# Screening crystals that contain mercury for a target density

The workflow calculates the density of 13 crystals that contain mercury, one at a time. It stops when a result lies within 0.09 g/cm³ of 7.05 g/cm³. The calculations use PBEsol in CP2K.

For all candidates, the mean atomic mass is known in advance. It is listed in the following table.

```
candidate,mean atomic mass (u)
HgAl2Se4 (I-4),81.5
ZnHgSe2 (P3m1),106.0
Ga2HgS4 (I-4),66.9
Hg2Pb2TeSe3 (Fmm2),147.5
HgSnH2O4 (Pmc2_1),48.2
CdHg4TeS4 (R3m),117.1
AlGaHgS4 (I-4),60.8
CdHg2S3 (C222),101.6
Cs2HgPbF6 (P4/mmm),78.8
ZnCdHgS3 (C2),79.1
Zn3HgS4 (P3m1),65.6
CdHgSeS (P3m1),106.0
Hg4Se3S (P3m1),133.9
```

The choice of candidates is guided by earlier results for crystals that contain mercury. In these, the density is mostly higher when the mean atomic mass is higher. The search begins with HgAl2Se4, which gives a density of 5.26 g/cm³. The target is higher than this result. The next choice is Hg4Se3S, whose mean atomic mass is higher, at 133.9 u. It gives 7.78 g/cm³. The last two results define a straight line in mean atomic mass. This line meets the target near 118.7 u. CdHg4TeS4 is nearest to that, at 117.1 u, and gives 7.06 g/cm³. This is the crystal the search was looking for. It was found after three runs.